The target was a density of 5.313 g/cm³ for SiGeO4 (P2_12_12), with a tolerance of 0.010 g/cm³, and the setting to find was the biaxial strain in the (100) plane. All runs used PET-OMAD-S in UPET. I was limited to runs at -1.2, 0, +1.2 and +2.4 %, so no intermediate settings were tried.

The starting point was 0 %, and the run there gave 5.393 g/cm³. Since stretching a crystal usually lowers its density and the current value was too high, the next run went to +1.2 %. That run gave 5.315 g/cm³. That was within the tolerance of the target, so the search stopped there.